Biaxial strain in the (110) plane required for a target volume per atom in Mg2SiSnAs4 (I-4)

To find at which biaxial strain in the (110) plane the volume per atom of Mg2SiSnAs4 (I-4) comes to 24.9 Å³, within 0.1 Å³, we ran calculations with PET-OMAD-S in UPET 0.3.1. Runs are possible at -3, -2, -1 and 0 % and at no other setting.

At 0 %, the first calculation gives 25.4 Å³. With the result too high, the choice of the next setting follows from the fact that stretching a crystal usually gives it more volume. Running -1 % gives 25.1 Å³.

A linear estimate from the last two runs puts the target at about -1.7 %. We run the nearest available setting, -2 %, and get 24.9 Å³. The run at -2 %, with 24.9 Å³, meets the target of 24.9 Å³. This took three runs in total.